**Search over pressure for a set isotopically pure lattice thermal conductivity at 300 K of LiAlO2 (R-3m)**

The question is which pressure brings the isotopically pure lattice thermal conductivity at 300 K of LiAlO2 (R-3m) to 29.6 W/(m K), within 0.4 W/(m K). Calculations with PBEsol in ABINIT answer it. The available settings are 0, 1.5, 3 and 4.5 GPa. No others can be run.

The first run, at 0 GPa, gives 25.1 W/(m K). The first setting lay at the edge of the range. The resulting value was too low. The search could only continue in one direction. It continued with 1.5 GPa. The value there is 27.4 W/(m K). The linear estimate from the last two runs is about 2.9 GPa. The closest setting on offer is 3 GPa. The result is 29.7 W/(m K). This meets the target of 29.6 W/(m K) within the tolerance. The search stops after three runs.